# Finding the biaxial strain in the (11-20) plane that gives Ge (P6_3/mmc) a chosen volume per atom

The question is which biaxial strain in the (11-20) plane brings the volume per atom of Ge (P6_3/mmc) to 24.699 Å³ within 0.090 Å³. It is answered by runs with rSCAN in GPAW 26.7.0. Results can be obtained at 0, +1.5, +3 and +4.5 % only.

The search starts at 0 %. The result is 22.881 Å³.
So far the value is too low. It is known that stretching a crystal usually gives it more volume. This points to +1.5 % as the next setting. The result is 23.459 Å³.
The linear estimate from the last two runs is about +4.7 %. The next run uses the nearest available setting, +4.5 %, and gives 24.649 Å³.
This meets the target of 24.699 Å³. The search took three runs.

All runs are listed below in the order they were made.

| strain (%) | volume per atom (Å³) |
|---|---|
| 0 | 22.881 |
| 1.5 | 23.459 |
| 4.5 | 24.649 |